Setting biaxial strain in the (001) plane to reach a chosen volume per atom in Sr2SnO4 (I4/mmm)

For Sr2SnO4 (I4/mmm), the question is which biaxial strain in the (001) plane yields a volume per atom of 15.354 Å³, within 0.030 Å³. The answer is sought through rigid-ion Morse calculations performed with LAMMPS. The admissible settings are limited to -1.5, -0.75, 0, +0.75 and +1.5 %.

The run at 0 % returns 15.027 Å³. At this stage the result is too low. It is known that stretching a crystal usually gives it more volume. The search therefore moves to +0.75 %, where the value is 15.179 Å³. A linear estimate from the last two results places the target near +1.61 %. At +1.5 %, the closest setting available, the value is 15.334 Å³. This lies within the tolerance, and the search ends here.